Using SevenNet with SevenNet-0, we calculate the substitution energy of 9 indium-doped crystals one at a time until one comes within 0.20 eV of 1.33 eV.

For reference, the following table lists the change in volume per atom of each candidate, taken from earlier calculations.

```
candidate,crystal structure,defect,change in volume (%)
Al2SiO5,Pnma,"In-doped, cell of 32 atoms",2.84
NbSiAs,P4/nmm,"In-doped, cell of 24 atoms",2.34
Zn2GeSnAs4,I-4,"In-doped, cell of 40 atoms",-0.09
NiSi2,fluorite,"In-doped, cell of 24 atoms",2.58
W2MoN3,P3m1,"In-doped, cell of 48 atoms",1.30
Hf6Ni16Ge7,Fm-3m,"In-doped, cell of 29 atoms",1.73
TiRuO4,Cmmm,"In-doped, cell of 24 atoms",3.02
Ge2SiN4,Pm,"In-doped, cell of 42 atoms",2.65
Sn3PbTe4,Cmmm,"In-doped, cell of 32 atoms",-0.23
```

The choice is guided by earlier results for indium-doped crystals: those whose change in volume per atom is larger mostly have a substitution energy that is higher. We begin with In-doped Al2SiO5, whose substitution energy comes out as 4.84 eV. The last result is too high, which points to a crystal with a smaller change in volume per atom. For In-doped Zn2GeSnAs4, with -0.09 %, we get 0.04 eV. Since the result is below the target, the next candidate should have a larger change in volume per atom. We pick In-doped W2MoN3 (1.30 %), which gives 1.45 eV. That makes it the crystal the search was after, and it ends after three runs.